**Selecting from crystals that contain oxygen by refractive index**

Which of 13 crystals that contain oxygen has a refractive index of 1.94, within 0.02? The refractive index is calculated for one candidate at a time with PBEsol in the unnamed code.

From earlier calculations, the band gap of every candidate is already known, as listed below.

| candidate | band gap (eV) |
|---|---|
| BaZnSO (Cmcm) | 2.14 |
| TiGe3N4O2 (P1) | 2.88 |
| LaLu3Al4O12 (Im-3m) | 3.13 |
| ZrO2 (P4_2/nmc) | 4.00 |
| Ca2ZnO3 (P-3m1) | 3.13 |
| LiScO2 (P6_3/mmc) | 3.78 |
| BaSn2PbO6 (P4/mmm) | 1.16 |
| AlGa2Cu3O6 (C2/m) | 1.29 |
| AlGaAg2O4 (P-3m1) | 0.87 |
| LaAgO2 (P6_3/mmc) | 2.98 |
| YGaIn2O6 (P-6m2) | 1.42 |
| Ba2AlGa3O8 (P3) | 3.30 |
| K2TaNbO6 (Imm2) | 1.97 |

Guiding the choice is a trend seen in earlier results for crystals that contain oxygen: a larger band gap mostly goes with a lower refractive index.

The search begins with AlGaAg2O4, which gives 2.49. This is too high, so a crystal with a larger band gap comes next: LiScO2, whose band gap is 3.78 eV. It gives 1.94. With this crystal found, the search is complete after two runs.